We are looking among 14 films with (0001) faces for one with a work function of 4.43 eV, to within 0.07 eV. Each candidate is calculated separately with PBE in GPAW 26.7.0. The table below lists the mean nearest-neighbour distance of each candidate, taken from earlier calculations.

| candidate | crystal structure | film | mean nearest-neighbour distance (Å) |
|---|---|---|---|
| Rh(0001) | hcp | 6.6 Å | 2.68 |
| Li3Ga2(0001) | R-3m | 9.2 Å | 2.62 |
| Cu(0001) | hcp | 12.6 Å | 2.57 |
| Cs(0001) | – | 8 Å, Cs at the surface | 4.67 |
| NbGe2(0001) | P6_222 | 4.5 Å | 2.64 |
| Cd(0001) | hcp | 7.9 Å | 3.02 |
| Te(0001) | P3_121 | 8.0 Å | 2.75 |
| Ag(0001) | – | 14 Å, Ag at the surface | 2.92 |
| Ta2NbCo9(0001) | P-3m1 | 18.9 Å | 2.54 |
| Ag3Au(0001) | – | 7 Å, Ag at the surface | 2.92 |
| Nb2Mn(0001) | – | 11 Å, Nb at the surface | 2.64 |
| Pb(0001) | hcp | 14.9 Å | 3.47 |
| RhRu(0001) | – | 9 Å, Rh at the surface | 2.63 |
| MgTl2(0001) | – | 7 Å, Tl at the surface | 2.96 |

Among films with (0001) faces, a larger mean nearest-neighbour distance mostly goes with a smaller work function, according to earlier results. This tells us where to look first.

The first candidate is Cd(0001). Its work function comes out as 4.00 eV. That is too low, so next we take a crystal with a smaller mean nearest-neighbour distance: Te(0001), whose mean nearest-neighbour distance is 2.75 Å. It gives 4.56 eV. To bring the value down we choose a larger mean nearest-neighbour distance: Ag(0001) has 2.92 Å and gives 4.42 eV. That meets the target of 4.43 eV within the tolerance, and the search stops here.